To identify which of 12 crystals of three elements had an effective hole mass of 0.480 mₑ within 0.040 mₑ, the candidates were calculated individually with GLLB-SC in GPAW. These calculations were performed on structures relaxed in advance with PBE+D3(BJ). The table below gives the minimum direct gap of every candidate, as known from previous calculations.

```
candidate         minimum direct gap (eV)
InBiSe3 (R3m)                       1.301
Sn4SeS7 (P3m1)                      2.291
Sb2Te2S (R3m)                       0.744
HfSn4S10 (P-3m1)                    2.559
As2Te2S (R3m)                       0.459
Bi2Te2S (R3m)                       1.195
ZrHf3S8 (P2/m)                      1.871
ZrSeS (P3m1)                        2.076
Mo2SeS3 (P3m1)                      1.613
Hf3Se2S4 (P3m1)                     2.162
ZnPbI4 (P3m1)                       2.880
SnPbO2 (P4mm)                       2.491
```

For crystals of three elements, previous results indicated that the minimum direct gap and the effective hole mass mostly rose together, those with a larger minimum direct gap having a larger effective hole mass. This informed the selection.

Starting with Bi2Te2S, the calculation gave 0.174 mₑ.

The value lay below the target, so the search moved to a larger minimum direct gap. For ZrHf3S8, with 1.871 eV, the calculation gave 0.731 mₑ.

A linear estimate based on the last two results gave a minimum direct gap of about 1.566 eV. The candidate Mo2SeS3, with 1.613 eV, was closest and resulted in 0.793 mₑ.

The value for Mo2SeS3 departed from the target rather than approaching it, indicating that factors other than the minimum direct gap were involved. As the value exceeded the target, the next candidate was InBiSe3, whose minimum direct gap was smaller at 1.301 eV. The result was 0.456 mₑ.

The value agreed with the target of 0.480 mₑ, so this crystal was taken as the one sought.